## Selecting from crystals that contain magnesium by density

This section identifies which of 12 crystals that contain magnesium has a density of 4.45 g/cm³, within 0.10 g/cm³. We calculated candidates one by one with MACE-MPA-0+D3(BJ) in MACE. The mean atomic mass of each candidate is known and given in the table.

```
candidate      structure  mean atomic mass (u)
La2MgO4           I4/mmm                  52.3
MgIn2Se4            R-3m                  81.4
CaMg2ZnCd2Se6         Cm                  71.1
MgO                Pm-3n                  20.2
Mg5ZnO6             P31m                  23.6
MgHgPb2As4           I-4                 117.4
Mg3Zn3Se5O           R32                  56.7
MgZnCdO3            P3m1                  41.7
Mg3ZnSi2O8         P-3m1                  23.0
Mg4ZrSnO8           P2/m                  31.1
MgZnCd2Te4            Cm                 103.1
MgGeO3              Pnma                  29.0
```

Earlier results for crystals that contain magnesium show that those with a higher mean atomic mass mostly have a higher density. We used this to guide the choice. The first candidate is MgZnCdO3. Its density is 5.15 g/cm³. The value is too high. The next candidate, Mg5ZnO6, has a lower mean atomic mass of 23.6 u and gives 3.30 g/cm³. A straight line through the last two results puts the target at a mean atomic mass of about 34.9 u. Of the remaining candidates, Mg4ZrSnO8 comes nearest (31.1 u). It gives 4.49 g/cm³. The result is within the tolerance, so the search ends with this crystal after three runs.